The density of states near the Fermi level of MnCoAs4 (P2/m) depends on the biaxial strain in the (001) plane. We seek the setting that gives 0.355 states/eV per atom, within 0.006 states/eV per atom, using calculations with PBEsol in GPAW 26.7.0. Calculations are available only at the following settings: -2, -1, 0, +1 and +2 %.

The calculation at 0 %, our starting point, gives 0.409 states/eV per atom.

This is too high. With a single run the direction is not yet known, so a second run is made at +1 %. It gives 0.443 states/eV per atom.

A linear estimate from the last two results places the target near −1.6 %. We therefore run at −2 %, the nearest setting available, and obtain 0.352 states/eV per atom.

This lies within the tolerance of the target, and the search ends here after three runs.